# A search over the biaxial strain in the plane normal to [001] for a desired shortest interatomic distance in Ge2Sb2Te5 (P-3m1)

Calculations with PBE in the unnamed code are used to find the biaxial strain in the plane normal to [001] at which the shortest interatomic distance of Ge2Sb2Te5 (P-3m1) matches 3.030 Å, with a tolerance of 0.002 Å. Runs were possible at -1.51, -0.89, 0 and +2.15 % only, and the discussion below is confined to these settings.

At 0 %, the initial calculation yields a value of 3.000 Å. At +2.15 %, the calculation gives 3.030 Å. This setting was selected because the preceding value was too low and because stretching a crystal usually moves its atoms apart. As this value is within the tolerance of the target, the search is concluded, having required two runs in total.